Candidates among films that contain scandium for a specified density of states near the Fermi level

Question: which of 10 films that contain scandium reaches a density of states near the Fermi level of 1.78 states/eV per atom, within 0.05 states/eV per atom? I compute candidates one by one using PBEsol in GPAW 26.7.0.

I start from the mean nearest-neighbour distances of the candidates, which earlier calculations provide:

```
candidate       crystal structure    film  mean nearest-neighbour distance (Å)
ScVB2(100)                 Pmn2_1   9.2 Å                               2.0057
ScHf2C3(10-10)              P-3m1   5.7 Å                               2.1145
ScTaB2(100)                Pmn2_1   6.3 Å                               2.0493
Sc3Al(0001)              P6_3/mmc   9.9 Å                               2.9883
Sc3In(111)             Cu3Au type  10.3 Å                               3.1159
Sc2ZnPt(110)              Heusler   6.9 Å                               2.7552
ScB12(001)                  Fm-3m   3.7 Å                               1.7324
ScS(110)                rock salt   3.6 Å                               2.4373
Sc2Al(10-10)             P6_3/mmc   8.4 Å                               2.8332
ScN(001)                rock salt  11.2 Å                               2.1856
```

I rely on a trend from earlier results for films that contain scandium: those whose mean nearest-neighbour distance is larger mostly have a density of states near the Fermi level that is higher.

The search begins with Sc3Al(0001), with a density of states near the Fermi level of 1.63 states/eV per atom.

That is too low, so I turn to a crystal with a larger mean nearest-neighbour distance: Sc3In(111), at 3.1159 Å. It gives 1.79 states/eV per atom.

The result is close enough to 1.78 states/eV per atom. I take this crystal as the answer.